The question is which biaxial strain in the (0001) plane brings the in-plane stress of GaBN2 (P3m1) to 9.411 GPa, within 1.000 GPa. Calculations with SCAN in GPAW answer it. The set of possible settings is limited to -2, -1, +1 and +2 %.

First setting: −1 %. Result: −5.470 GPa. The value so far is too low. It is known that more stretching needs more tensile stress. This points to +1 %. The run there gave 4.989 GPa. The linear estimate from the last two runs is about +1.8 %. The closest setting on offer is +2 %. The result is 9.641 GPa. This matches the target within the tolerance. The search ends here.